Calculations with PBEsol, carried out in VASP 6.6.1, are used to find the biaxial strain in the (010) plane at which Al4GaSb5 (Imm2) has a mean nearest-neighbour distance of 2.630 Å, to within 0.002 Å. At settings other than -2.25, -1.5, -0.75 and 0 %, no runs could be done.

The calculation at −1.5 % serves as a starting point and gives 2.641 Å.

The current result is too high, and stretching a crystal usually moves its atoms apart. This fixes the side on which the next setting is chosen. At −2.25 % the calculation gives 2.630 Å. The result therefore agrees with the target of 2.630 Å within the tolerance, and no further run is needed.